## Exercise: tuning the ionisation energy of ZnGeN2 (Pna2_1) through the thickness of a film with (100) faces

The ionisation energy of ZnGeN2 (Pna2_1) depends on the thickness of a film with (100) faces. We look for the thickness of a film with (100) faces at which it equals 5.55 eV, within 0.01 eV. All runs use PBEsol in GPAW 26.7.0. The allowed settings are 5.4, 8.2, 10.9 and 13.6 Å, and no others.

Step 1: run at 10.9 Å. The value is 5.58 eV. The value exceeds the target. We do not yet know the direction of change, so a second run is made at 5.4 Å. The result is 5.77 eV. The last step went the wrong way. We therefore try 13.6 Å, on the other side. This gives 5.55 eV. The result agrees with the target 5.55 eV within the tolerance. We stop after three runs.